A series of MACE-MPA-0 calculations in MACE 0.3.16 was undertaken to establish the biaxial strain in the (100) plane at which the density of HfTiNb2C4 (C2/m) lies within 0.008 g/cm³ of 8.488 g/cm³. Calculations can be carried out only at the following settings: -1.5, -1, -0.5 and 0 %.

The initial run was made at 0 % and produced 8.376 g/cm³. It is established that stretching a crystal usually lowers its density. Given that the value so far is too low, the next setting to examine is -1 %, and its result is 8.489 g/cm³. This value agrees with the target of 8.488 g/cm³ within the tolerance, and the search ends here. Between the runs, an interpolation places the exact value of 8.488 g/cm³ at about -0.991 %.